We want to find the biaxial strain in the (001) plane at which Si5SnC6 (Pm) has a band gap of 2.37 eV, give or take 0.01 eV. To do so, we run calculations with PBE0@PBE in GPAW. The crystal structures used here had been relaxed beforehand with a different method, PBEsol. The calculations can only be carried out at a fixed set of settings, namely -1.5, -0.75, 0, +0.75 and +1.5 %.

We begin at 0 %, which gives 2.42 eV. That is too high, and a single run does not show which way to move, so a second run is made at +1.5 %. It gives 2.53 eV. A linear estimate from the last two runs puts the target near -0.68 %. The nearest setting we can use is -0.75 %, and it yields 2.37 eV. This is close enough to the target of 2.37 eV, so the search stops after three runs.